Screening films with (110) faces that contain sulfur by their minimum direct gap

Here 11 films with (110) faces that contain sulfur are checked one at a time for a minimum direct gap of 1.45 eV, to within 0.06 eV, using PBEsol in GPAW. From earlier calculations, we already know the mean nearest-neighbour distance of every candidate. The table lists them.

```
candidate          crystal structure                     film  mean nearest-neighbour distance (Å)
HfSnS4(110)                     Imma                    7.7 Å                               2.4413
SnS2(110)                      I-42d                   11.7 Å                               2.3628
Pb3SeS2(110)                  I4/mmm                    9.0 Å                               2.8810
HgS(110)                 zinc blende                   16.6 Å                               2.5061
Zn5Se2S3(110)                      –  10 Å, Se at the surface                               2.3000
Cd3SeS2(110)                  Cmc2_1                   18.8 Å                               2.5155
Hg2SeS(110)                        –    9 Å, S at the surface                               2.5295
Zn2CdS3(110)                  Cmc2_1                    5.8 Å                               2.2980
Ti3Sn3Se2S10(110)                  –   8 Å, Se at the surface                               2.4031
GeSnSeS(110)                  Pmc2_1                   14.6 Å                               2.4960
AlCuS2(110)                    I-42d                    7.4 Å                               2.2222
```

Earlier results for films with (110) faces that contain sulfur show that those with a larger mean nearest-neighbour distance mostly have a smaller minimum direct gap. We use this to choose the next candidate.

The first candidate is Pb3SeS2(110). Its minimum direct gap comes out at 0.76 eV. That is too low, so next is a crystal with a smaller mean nearest-neighbour distance. This is Hg2SeS(110), at 2.5295 Å, and it gives 0.58 eV. The rule of thumb fails for Hg2SeS(110), whose result moved away from the target. The mean nearest-neighbour distance is clearly not the whole story. Since the result is too low, we turn to Zn5Se2S3(110), which has a smaller mean nearest-neighbour distance (2.3000 Å). It gives 2.09 eV. Drawing a straight line through the last two results, the target should lie near a mean nearest-neighbour distance of 2.3973 Å. The closest remaining candidate is Ti3Sn3Se2S10(110) (2.4031 Å), which gave 0.56 eV. The linear estimate is a mean nearest-neighbour distance of about 2.3431 Å. SnS2(110), whose mean nearest-neighbour distance is 2.3628 Å, comes nearest and gives 1.46 eV. Found it after five runs. The search ends.